The question was at which biaxial strain in the (010) plane the minimum direct gap of Si2GeN4 (Cc) reached 3.401 eV, within 0.008 eV. We answered it with PBE calculations in VASP. We could run the calculations at -1, -0.5, 0, +0.5 and +1 % and at no other settings.

We started at -1 %. The result was 3.418 eV. The first run had used the setting at one end of the range. Its result was too high. Only settings on one side were left. The next was -0.5 %. It gave 3.379 eV. The target of 3.401 eV fell between the results for -1 % and -0.5 %. These were neighbours among the settings. Neither came within the tolerance. The search found no setting. The nearest result was 3.418 eV, for -1 %. A linear estimate put the target at about -0.78 %.